### Search among crystals of space group I4/mmm for a target effective hole mass

It is to be determined which of 13 crystals of space group I4/mmm reaches an effective hole mass of 1.054 mₑ, with a tolerance of 0.050 mₑ. The calculations are run one candidate at a time in CP2K 2026.2, with PBE.

Values of minimum direct gap, known for each candidate from previous calculations, are summarised in the following table.

```
candidate	minimum direct gap (eV)
CdPb2F6	4.04
Sc2SO2	2.27
Zr2Pb3O7	2.03
Y2Sc2InN5	0.32
La2MgO4	2.57
SnPb4Te5	0.56
Y2GaN3	0.84
Li2Ta2PbO7	3.00
SrLi2Ta2O7	2.75
MgSc2O4	3.18
Ba3Sc2S6	1.16
YSc2GaN4	0.54
Sc2SeO2	1.96
```

For crystals of space group I4/mmm, earlier results indicate that the effective hole mass is mostly larger when the minimum direct gap is larger. This trend was applied when selecting candidates.

The first candidate is Zr2Pb3O7, for which 0.563 mₑ is obtained. Since the value is too low, a larger minimum direct gap is looked for. MgSc2O4 (3.18 eV) is chosen and gives 1.059 mₑ. With this, the sought crystal is found, and no further candidates were calculated.